The question addressed is which pressure gives La3YAl4O12 (Im-3m) a maximum zone-centre phonon frequency without LO shift of 821.1 cm⁻¹ to within 3.0 cm⁻¹. The answer comes from a series of PBEsol calculations in VASP 6.6.1. Runs are possible only at the following settings: 0, 3, 6 and 12 GPa.

Starting at 0 GPa, the workflow obtains 763.5 cm⁻¹. With the starting setting at the edge of what is available and its result below the target, the search can only proceed in one direction. It moves to 6 GPa, where the calculation returns 792.6 cm⁻¹.

A linear estimate based on the last two runs gives about 11.9 GPa, and the run at the nearest available setting, 12 GPa, results in 819.4 cm⁻¹. This result lies within the tolerance around the target of 821.1 cm⁻¹, so the search stops here after three runs.